### Finding the biaxial strain in the (0001) plane that gives GaSe (P-6m2) a desired minimum direct gap

For GaSe (P-6m2), the biaxial strain in the (0001) plane is sought at which its minimum direct gap comes to 1.46 eV, within 0.04 eV, by means of GLLB-SC calculations performed with GPAW. The calculations start from crystal structures that had already been relaxed with PBE+D3(BJ). Calculations are available only at 0, +1, +2 and +3 %, so the answer can be given only in terms of these settings.

The search begins at +1 %, where the calculation yields 1.17 eV. This is too low, and a single run does not show in which direction the setting should move, so a second run is made at +2 %, giving 0.88 eV. The last two runs, joined by a straight line, suggest that the target lies at about 0.0 %. The next run therefore uses 0 %, the nearest setting available, and gives 1.47 eV. This falls within the tolerance around the target of 1.46 eV, so the search closes after three runs.

The complete sequence of runs set out above is given in the table below, from the first calculation to the last.

\begin{tabular}{lr}
\hline
strain (\%) & minimum direct gap (eV) \\
\hline
1 & 1.17 \\
2 & 0.88 \\
0 & 1.47 \\
\hline
\end{tabular}